For MgZnO2 (Pm), the aim was to find the biaxial strain in the (001) plane at which the minimum direct gap reaches 2.27 eV, to within 0.01 eV. The calculations were made with PBE in Quantum ESPRESSO 7.5. As it stands, we can compute results at -1, -0.5, 0, +0.5 and +1 % and at no other settings.

At 0 %, the first calculation gave 2.24 eV. The result is too low, but a single run cannot indicate the direction. A second run at +0.5 % gave 2.21 eV. The last two runs, joined by a straight line, suggest about -0.50 %. At -0.5 %, the nearest setting available, the result was 2.27 eV. With this result the target is met within the tolerance, after three runs.

For completeness, the table below gives every run, in the order in which it was carried out.

```
strain (%)  minimum direct gap (eV)
0                              2.24
0.5                            2.21
-0.5                           2.27
```